The task is to identify which of 10 crystals that contain mercury has a Young's modulus of 46 GPa, within 1 GPa. The Young's modulus is calculated with PET-MAD-S 1.6 in UPET, one candidate at a time. For each candidate, the volume per atom is available from earlier calculations. The values are as follows.

```
candidate	volume per atom (Å³)
CdHg2Te2S (P3m1)	32.053
Mg4Cd5HgTe10 (C222)	34.592
Zn5HgTe5Se (P3m1)	28.635
CuAg3Hg2Sn2Te8 (C2)	33.109
Zn3CdHgPbSe6 (Cm)	26.175
Hg3SeS2 (I-4m2)	27.328
Mg4Zn2CdHgS8 (Cm)	22.581
ZnHg2Te3 (Cc)	32.932
Hg6TeSe2S3 (P3m1)	28.805
Hg4TeS3 (Cm)	28.306
```

Among crystals that contain mercury, a larger volume per atom has in earlier results mostly gone with a lower Young's modulus, and the selection is guided accordingly.

1. The search begins with Hg3SeS2, which gives 35 GPa.
2. The value is below the target. A smaller volume per atom is therefore sought, and Mg4Zn2CdHgS8 (22.581 Å³) is calculated next, giving 58 GPa.
3. A linear estimate from the two latest results gives a volume per atom of approximately 25.058 Å³. Of the candidates not yet calculated, Zn3CdHgPbSe6 lies nearest at 26.175 Å³, and it yields 46 GPa.

This crystal therefore meets the target of 46 GPa, and the search concludes after three runs.